At which strain along [0001] under uniaxial stress does ZrNbC2 (R-3m) reach a density of 7.15 g/cm³, within 0.01 g/cm³? This is determined by calculations with PBE in VASP 6.6.1. Runs exist for -1.5, -0.75, 0, +0.75 and +1.5 % only. Other settings are not covered.

At -0.75 %, the first calculation yields 7.18 g/cm³. The current value is too high. Since stretching a crystal usually lowers its density, the next setting is +0.75 %, which gives 7.12 g/cm³.

The last two runs, joined by a straight line, give an estimate of 0.00 %. At 0 %, the nearest setting available, the result is 7.15 g/cm³. The result matches 7.15 g/cm³ within the tolerance. The search ends after three runs.